The pressure at which the lattice parameter c of CoRuSi4 (P4/mmm) reaches 5.799 Å, within 0.004 Å, was sought by calculations at the LDA level with VASP. The accessible settings are restricted to 0, 4, 8 and 16 GPa, and no runs are possible at any other value.

At 0 GPa, a value of 5.821 Å was obtained in the first run. A value that is too high has been obtained up to this point. Since pressure usually shortens the lattice parameters, the setting 4 GPa is selected next, and the result is 5.800 Å. The target of 5.799 Å is thus met within the tolerance, and the search is ended after two runs.